The goal is a minimum direct gap of 0.9 eV, within 0.1 eV, and the candidates are 14 crystals that contain sulfur. Calculations with HSE06 in the unnamed plane-wave code are done for one candidate at a time. The crystal structures had been relaxed with PBEsol before these calculations were run. Below is a table of the candidates and their known mean atomic mass.

\begin{tabular}{lr}
\hline
candidate & mean atomic mass (u) \\
\hline
KLaHf2S6 (P4/mmm) & 72.7 \\
LiCuS (half-Heusler) & 34.2 \\
Cs2PbS3 (Cmcm) & 94.9 \\
Mg2SeS (P-4m2) & 39.9 \\
Zn6Te3SeS2 (P31m) & 76.5 \\
Li2SeC2SN2 (Pm) & 22.1 \\
Zn5Se2S3 (R3m) & 58.1 \\
CdS (wurtzite) & 72.2 \\
Cd4Se3S (Cm) & 89.8 \\
GeSnSeS (R3m) & 75.6 \\
Zn5Te2Se2S (R3m) & 77.2 \\
OsAsS (P2\_1/c) & 99.1 \\
PdPt3TeS3 (Pm) & 114.4 \\
AgGaS2 (I-42d) & 60.4 \\
\hline
\end{tabular}

For crystals that contain sulfur, earlier results indicate that the minimum direct gap is mostly smaller where the mean atomic mass is higher. The choice of candidates follows this trend.

A first calculation for Cd4Se3S gives a minimum direct gap of 1.7 eV.

Since the value is too high, the next choice is PdPt3TeS3, with a higher mean atomic mass of 114.4 u. The result is 0.9 eV.

The result lies within the tolerance, which makes this the crystal the search set out to find.